The question is which of 14 crystals of space group Fmm2 has an effective electron mass of 0.80 mₑ, within 0.04 mₑ. The effective electron mass is calculated for one candidate at a time with PBEsol in GPAW. Each candidate's band gap, known from earlier calculations, appears in the following table.

```
candidate     band gap (eV)
Na4P3C4N                2.4
Na3As2PBr2              0.6
MnAl2Te4                0.4
BaZrHfSnO6              3.0
Mg2Cd2Te3Se             1.3
In8AsP7                 0.4
Rb2Zr2Au2PN3            0.6
Cs2SiCl3F3              4.6
Al2In2AsP3              1.3
Zn2Cd2TeSeS2            0.7
Cs2Tl2Br3Cl3            0.4
LuYCl3F3                4.3
Rb2Hf2Au2PN3            0.7
Al2Ga2BiAs3             0.3
```

The choice draws on earlier results for crystals of space group Fmm2: those with a larger band gap mostly show a larger effective electron mass. The search opens with Mg2Cd2Te3Se, which gives 0.12 mₑ. Too low. Next comes LuYCl3F3, whose band gap is larger, at 4.3 eV, and its result is 0.77 mₑ. Thus the crystal being looked for is found after two runs.